The goal is a maximum zone-centre phonon frequency without LO shift of 725.4 cm⁻¹, within 20.0 cm⁻¹, among 14 crystals that contain carbon. The candidates are calculated one by one with r2SCAN in the unnamed code. For guidance, the table below gives the known mean atomic mass of each candidate.

```
candidate   structure  mean atomic mass (u)
ZrV2C3         I4/mmm                  38.2
TaNb2VC4        I-4m2                  58.2
Nb2AsC       P6_3/mmc                  68.2
CO2            P3_221                  14.7
Si7C             Pmm2                  26.1
Sn3CO8             C2                  41.3
HfTa2C3         P-3m1                  96.1
TiTaCN         P4/mmm                  63.7
Hf2SnC       P6_3/mmc                 121.9
Si3Ge2SnC2       P3m1                  46.5
TaNbC           P-3m1                  95.3
WMoC           Pmn2_1                  97.3
YInCO          P6_3mc                  57.9
NbWCN            Pmm2                  75.7
```

To pick candidates, we rely on what earlier results for crystals that contain carbon show: those with a higher mean atomic mass mostly have a lower maximum zone-centre phonon frequency without LO shift.

1. The search begins with YInCO, at 577.5 cm⁻¹.
2. Below target. The next choice is ZrV2C3, with a lower mean atomic mass of 38.2 u. Its result is 719.6 cm⁻¹.

With this result the search is complete, as this crystal is the one we set out to find.